Among 10 crystals that contain niobium, I searched for one whose density of states at the Fermi level is 0.44 states/eV per atom to within 0.03 states/eV per atom. Each candidate was calculated separately with PBE in CP2K. Earlier calculations provide the mean nearest-neighbour distance for all candidates. I list them here.

```json
[
  {"candidate": "NbPSe4", "structure": "Cmmm", "mean nearest-neighbour distance (Å)": 2.5655},
  {"candidate": "NbMo", "structure": "Cmmm", "mean nearest-neighbour distance (Å)": 2.7914},
  {"candidate": "TiNb", "structure": "Pmmn", "mean nearest-neighbour distance (Å)": 2.7399},
  {"candidate": "Hf3NbC4", "structure": "Pm-3m", "mean nearest-neighbour distance (Å)": 2.2995},
  {"candidate": "NbGe2", "structure": "Fddd", "mean nearest-neighbour distance (Å)": 2.6651},
  {"candidate": "NbO2", "structure": "P4_2/mnm", "mean nearest-neighbour distance (Å)": 2.0359},
  {"candidate": "HfNbN2", "structure": "Pmmn", "mean nearest-neighbour distance (Å)": 2.2386},
  {"candidate": "ZrNbPb2O6", "structure": "Pmm2", "mean nearest-neighbour distance (Å)": 2.1428},
  {"candidate": "TaNb", "structure": "Cmmm", "mean nearest-neighbour distance (Å)": 2.8740},
  {"candidate": "Sr2NbPbO6", "structure": "P4/mmm", "mean nearest-neighbour distance (Å)": 2.2408}
]
```

For crystals that contain niobium, earlier results show that a larger mean nearest-neighbour distance mostly goes with a higher density of states at the Fermi level, and I choose the next candidate on that basis. I started with Sr2NbPbO6 and obtained 0.09 states/eV per atom. Since the value falls short of the target, I took NbPSe4, whose mean nearest-neighbour distance is larger at 2.5655 Å. The result was 0.39 states/eV per atom. Linear estimate: mean nearest-neighbour distance of about 2.6196 Å. Nearest remaining candidate: NbGe2, 2.6651 Å. Result: 0.45 states/eV per atom. With this result inside the tolerance, I have found the crystal, after three runs.